# Tuning the Young's modulus of Ag (fcc) by share of Ag replaced by Cu

The question is at which share of Ag replaced by Cu the Young's modulus of Ag (fcc) reaches 149 GPa, within 2 GPa. Calculations with PBEsol in the unnamed code answer it. Only the settings 0, 25, 62.5 and 100 % are available for runs.

Starting at 25 % gives a value of 117 GPa. The value is too low. One run gives no direction. The second run, at 100 %, yields 150 GPa.

This value counts as a match for the target of 149 GPa. The search ends here. Interpolating between the runs gives about 97.7 % for exactly 149 GPa.